**Picking out one of the films with (100) faces by its ionisation energy**

The task is to pick, from 13 films with (100) faces, one with an ionisation energy of 8.216 eV, allowing 0.200 eV either way. The ionisation energy of each candidate is calculated with PBE in GPAW 26.7.0, one at a time. Keep in mind that a different method, r2SCAN, was used to relax the crystal structures before these calculations were done.

For each candidate, the band gap is known from previous calculations. These values are collected here.

```
candidate,crystal structure,film,band gap (eV)
CdHgS2(100),Pmn2_1,8.5 Å,1.413
Tl2CdGeTe4(100),I-42m,12.5 Å,0.823
In3As2N(100),I-4m2,4.1 Å,0.301
SiGeO4(100),P2_1,13.0 Å,1.377
HfSnO4(100),C2/m,15.8 Å,1.769
SnO2(100),Pbcn,9.5 Å,1.141
ZnCd2Te3(100),Imm2,8.9 Å,1.598
RbO(100),Immm,12.5 Å,0.905
Si2Ge(100),Imm2,"7.8 Å, H-capped",1.284
MgSb2O6(100),P4_2/mnm,7.0 Å,1.908
Pb2SeS(100),P4/nmm,8.6 Å,1.142
AlGa2N3(100),Imm2,4.7 Å,1.378
KMgBi(100),P4/nmm,12.2 Å,0.438
```

To choose among the candidates, we relied on a trend seen in earlier results for films with (100) faces: a larger band gap mostly goes with a higher ionisation energy.

The first candidate is ZnCd2Te3(100), and its ionisation energy comes out as 5.249 eV. Since we are below the target, we look for a larger band gap. For MgSb2O6(100) it is 1.908 eV, and the result is 8.119 eV. With this result the crystal meets the requirement, and the search stops.